The aim is to find which of 11 crystals that contain sulfur has a minimum direct gap of 7.1 eV, to within 0.1 eV. The minimum direct gap is calculated for one candidate at a time with PBE0@PBE in GPAW 26.7.0. The crystal structures were relaxed beforehand with PBEsol, a different method from the one used for the values here.

The candidates, with their previously known mean atomic masses, are these:

<table>
<tr><th>candidate</th><th>mean atomic mass (u)</th></tr>
<tr><td>ZnCd5Se4S2 (P3m1)</td><td>84.0</td></tr>
<tr><td>GaInS3 (R3c)</td><td>56.1</td></tr>
<tr><td>CdPbS2 (R-3m)</td><td>95.9</td></tr>
<tr><td>Cd5HgSe4S2 (P3m1)</td><td>95.2</td></tr>
<tr><td>In2S3 (P6_1)</td><td>65.2</td></tr>
<tr><td>ZnCd2S3 (P3m1)</td><td>64.4</td></tr>
<tr><td>MgZnHgS3 (P3m1)</td><td>64.4</td></tr>
<tr><td>MgZn2S3 (I-4m2)</td><td>41.9</td></tr>
<tr><td>MgCdSeS (P3m1)</td><td>61.9</td></tr>
<tr><td>MgCdS2O8 (Amm2)</td><td>27.4</td></tr>
<tr><td>Zn6CdHgS8 (P3m1)</td><td>60.1</td></tr>
</table>

Previous results show a tendency, within crystals that contain sulfur, for a higher mean atomic mass to go with a smaller minimum direct gap. This informs the order in which candidates are examined.

1. A first calculation, for ZnCd2S3, returns 3.0 eV.
2. The value falls short of the target, so the next candidate should have a lower mean atomic mass. MgCdS2O8, at 27.4 u, gives 7.1 eV.

This is the crystal that was sought, and the search ends here.